Among 10 crystals that contain titanium, we look for a band gap of 4.697 eV with a tolerance of 0.050 eV. The band gap of each candidate is calculated with PBE0+D3(BJ) in the unnamed plane-wave code, one at a time. All structures had first been relaxed with PBEsol. The properties were then calculated with another method.

The mean atomic mass is known for all candidates and is given below.

```
candidate,structure,mean atomic mass (u)
Sr2TiSnO6,Pmm2,44
Sr2ZrTiO6,P4/mmm,41
Sr2HfTiO6,Pmm2,50
SrTiO3,cubic perovskite,37
Sr2TiSnO6,I4/m,44
BaSrHfTiO6,Pmmm,55
MgHfTiO5,Amm2,41
BaSrZrTiO6,F-43m,46
TiGeO4,Cmmm,31
BaCaTi2O6,Pm,37
```

The choice is guided by earlier results for crystals that contain titanium. In these, the crystals with a higher mean atomic mass mostly also have a larger band gap. Starting with BaCaTi2O6, we obtain 4.421 eV. This is too low, so the next candidate should have a higher mean atomic mass. We take Sr2ZrTiO6, whose mean atomic mass is 41 u. It gives 4.096 eV. Here the rule of thumb fails. The result for Sr2ZrTiO6 moved away from the target, so the mean atomic mass is not the whole story. We keep searching. To raise the result, we choose a higher mean atomic mass. The candidate Sr2HfTiO6 (50 u) gives 4.841 eV. Linear estimate: a mean atomic mass of about 48 u. Nearest candidate left: BaSrZrTiO6, with 46 u. Result: 4.710 eV. This crystal meets the target of 4.697 eV within the tolerance. The search ends here, after four runs.